A defect formation energy of 5.2 eV, with a tolerance of 0.4 eV, is to be found among 12 aluminium vacancies. Each candidate is calculated separately with r2SCAN in the unnamed plane-wave code.

Values of outward shift of the neighbours known from earlier calculations are listed below for each candidate:

\begin{tabular}{lrrr}
\hline
candidate & crystal structure & defect & mean outward shift of neighbours (Å) \\
\hline
Al3GaO6 & R3 & Al vacancy (site 3 of 3), cell of 39 atoms & 0.17 \\
Mg2Al3GaO8 & R-3m & Al vacancy, cell of 27 atoms & 0.19 \\
Al6GaP7 & Cm & Al vacancy (site 5 of 6), cell of 41 atoms & 0.01 \\
Ti2NbAl9 & C2/m & Al vacancy (site 5 of 5), cell of 35 atoms & -0.02 \\
AlGa3P2N2 & Cm & Al vacancy, cell of 31 atoms & 0.26 \\
Nb2Al3Ni & P6\_3/mmc & Al vacancy, cell of 35 atoms & -0.03 \\
AlN & wurtzite & Al vacancy, cell of 47 atoms & 0.19 \\
TiAl2 & Cmmm & Al vacancy (site 1 of 3), cell of 35 atoms & -0.02 \\
AlNi & R-3m & Al vacancy, +1.6\% biaxial strain in the (0001) plane, cell of 31 atoms & -0.02 \\
Zr6Al2Fe & P-62m & Al vacancy, cell of 26 atoms & -0.04 \\
TiNbAl12W2 & I4/mmm & Al vacancy (next to 8 Al, 1 Nb, 1 Ti and 2 W), cell of 31 atoms & -0.05 \\
Al4GaInN6 & Cm & Al vacancy (site 3 of 4), cell of 23 atoms & 0.20 \\
\hline
\end{tabular}

Previous results on aluminium vacancies were used as a guide. For these, a larger outward shift of the neighbours has mostly been accompanied by a higher defect formation energy. A first calculation for the Al vacancy in Nb2Al3Ni yields 3.4 eV. Too low a value is obtained, so the search moves to a larger outward shift of the neighbours. The Al vacancy in Al6GaP7, at 0.01 Å, gives 5.4 eV. With the target of 5.2 eV matched within tolerance, the search ends at this crystal after two runs.